Our question concerns ZnCO3 (R-3c): what strain along [0001] under uniaxial stress brings its volume per atom to 9.217 Å³, give or take 0.009 Å³? To find out, we run PBEsol calculations in VASP. The set of possible settings is fixed: runs can be made at -3.6, -2.4, -1.2 and 0 %, but not at any other value.

The first calculation, at 0 %, yields 9.349 Å³. Since the value is too high and stretching a crystal usually gives it more volume, there is no need to test settings on the other side. The next run, at -2.4 %, produces 9.223 Å³. This result is within the tolerance, which completes the search.